The question was at which biaxial strain in the (11-20) plane the volume per atom of Sc3GaO6 (R3) would reach 11.511 Å³, within 0.040 Å³. Calculations with PET-MAD-S 1.6 in UPET 0.3.1 were used to answer it. Only the settings -3, -1.5, 0, +1.5 and +3 % were open to calculation.

A first run was made at -3 %. It gave 10.770 Å³.

The current result was too low. As stretching a crystal usually gives it more volume, the setting was moved to 0 %, where the value came out at 11.160 Å³.

A linear estimate from the last two runs placed the target near +2.7 %. The run was made at the nearest available setting, +3 %, and gave 11.525 Å³.

With this value inside the tolerance, the search was complete after three runs.

The following table gathers all the runs in the order in which they were made.

| strain (%) | volume per atom (Å³) |
|---|---|
| -3 | 10.770 |
| 0 | 11.160 |
| 3 | 11.525 |